Task: among 9 crystals that contain ruthenium, find one with a mean nearest-neighbour distance of 2.3444 Å, within 0.0300 Å. Each candidate is calculated separately with GAM in VASP.

Each candidate's mean atomic mass is given below. It does not need to be calculated:

```json
[
  {"candidate": "RuSe2 (rutile)", "mean atomic mass (u)": 86.3},
  {"candidate": "Nb2CuRu (Cmmm)", "mean atomic mass (u)": 87.6},
  {"candidate": "RuO2 (rutile)", "mean atomic mass (u)": 44.4},
  {"candidate": "AlCuRu2 (Heusler)", "mean atomic mass (u)": 73.2},
  {"candidate": "SrRu2O6 (P-31m)", "mean atomic mass (u)": 42.9},
  {"candidate": "In2Ru (P4/mmm)", "mean atomic mass (u)": 110.2},
  {"candidate": "RuS2 (rutile)", "mean atomic mass (u)": 55.1},
  {"candidate": "Ta2CuRu (Cmmm)", "mean atomic mass (u)": 131.6},
  {"candidate": "CuRuMo2 (Cmmm)", "mean atomic mass (u)": 89.1}
]
```

The choice is guided by earlier results for crystals that contain ruthenium, where a larger mean nearest-neighbour distance is mostly found together with a higher mean atomic mass.

As a first candidate, Ta2CuRu gives 2.7549 Å. With the value above the target, CuRuMo2 is chosen for its lower mean atomic mass of 89.1 u. It yields 2.6997 Å. Too high. A lower mean atomic mass is needed, so RuS2 (55.1 u) is next, giving 2.3350 Å. That is within the tolerance, so this crystal is the answer, found after three runs.